Among 10 crystals that contain carbon, I looked for one with a refractive index of 1.674, within 0.030. I calculated the refractive index with r2SCAN in the unnamed plane-wave code, one candidate at a time. From earlier calculations I already have the band gap of every candidate. They are listed here:

```
candidate         band gap (eV)
CaC2 (C2/m)                 2.6
SiC3N4 (Pm)                 1.8
NaLi2C3 (Imm2)              3.7
LaCS (C2/m)                 2.0
KSrCO3F (P-6m2)             4.7
Na2MgC2O6 (R-3)             5.3
TiSiC2 (R3m)                1.6
Ca3MgC8 (Immm)              2.2
CuCNO (P6_3mc)              1.7
CuAg2C3S3N3 (Cm)            2.4
```

The choice of candidates follows earlier results for crystals that contain carbon: there, those whose band gap is larger mostly have a refractive index that is lower.

For the first candidate, TiSiC2, I obtained 3.404. To bring the value down, I turned to a crystal with a larger band gap. That was Na2MgC2O6, at 5.3 eV, which gave 1.553. A straight line through the last two results puts the target at a band gap of about 5.1 eV. Of the candidates left, KSrCO3F comes nearest with 4.7 eV, and it gave 1.500. The result for KSrCO3F moved away from the target, against the rule of thumb, so the band gap is not all that counts here. I carried on with the search regardless. Since the result was too low, the next candidate needed a smaller band gap. I chose CaC2, with 2.6 eV, and got 1.915. The last two results place the target at a band gap of about 3.8 eV on a straight line. Nearest among the remaining crystals is NaLi2C3 (3.7 eV), which gave 1.666. This crystal is the one I was looking for, so the search ends here.